The aim is a density of 4.625 g/cm³ for Al2Ga2InAs5 (I-4m2), with a tolerance of 0.006 g/cm³. The required biaxial strain in the (001) plane is located by a series of PBEsol calculations in VASP 6.6.1. The settings considered here are restricted to 0, +1, +2 and +3 %.

A first calculation at 0 % gives 4.758 g/cm³. It is known that stretching a crystal usually lowers its density. With the current value too high, the calculation was therefore repeated at +2 %, which yielded 4.668 g/cm³. A linear estimate from the last two runs places the target near +3.0 %. The closest setting available is +3 %, and it yields 4.628 g/cm³. The result is therefore sufficiently close to the target of 4.625 g/cm³, and no further runs were needed.